Which of 8 crystals that contain barium has a maximum zone-centre phonon frequency without LO shift of 239 cm⁻¹, within 30 cm⁻¹? The maximum zone-centre phonon frequency without LO shift is calculated with LDA in Quantum ESPRESSO 7.5 for one candidate at a time. Known mean atomic mass for all candidates:

| candidate | mean atomic mass (u) |
|---|---|
| BaO2 (I4/mmm) | 56 |
| Ba2AsCl (R-3m) | 96 |
| BaTiO3 (P4mm) | 47 |
| BaTi2PbO6 (Fm-3m) | 54 |
| Ba2CaWO6 (I4/m) | 59 |
| BaTiS3 (R3m) | 56 |
| Ba2NCl (R-3m) | 81 |
| BaO (rock salt) | 77 |

The choice relies on earlier results for crystals that contain barium: where the mean atomic mass is higher, the maximum zone-centre phonon frequency without LO shift is mostly lower. The search begins with BaO2, which gives 939 cm⁻¹. Above target. Ba2AsCl, whose mean atomic mass is higher at 96 u, gives 153 cm⁻¹. Below target. Ba2NCl, whose mean atomic mass is lower at 81 u, gives 373 cm⁻¹. In total, three runs were made. The wanted mean atomic mass was expected between 81 u and 96 u, judging by the results and the rule that directed the search. The untried candidates all lie outside this range. The closest result belongs to Ba2AsCl: 153 cm⁻¹.